A search was made for the share of N replaced by O at which the maximum gap near the Fermi level of Si3N4 (P6_3/m) equals 3.76 eV to within 0.02 eV, using PBEsol as implemented in GPAW 26.7.0. Calculations are available only at 0, 3.12, 6.25 and 12.5 %, so the search is confined to these settings.

A first run at 6.25 % produces 3.88 eV. The value is too high, but the direction of the required change is not yet known. A calculation at 12.5 % gives 3.76 eV. This lies within the tolerance, and the search ended there.